The target for ZrS2 (single layer) is an ionisation energy of 6.37 eV, within 0.01 eV. The setting to find is the biaxial strain in its plane, and LDA calculations in GPAW are used for it. The available settings are -1.5, -0.75, 0, +0.75 and +1.5 %, and no others.

At 0 %, the result is 6.49 eV. That is too high. One run alone does not tell which way to go, so the next is at −1.5 %. It gives 6.37 eV. This meets the target, and we stop.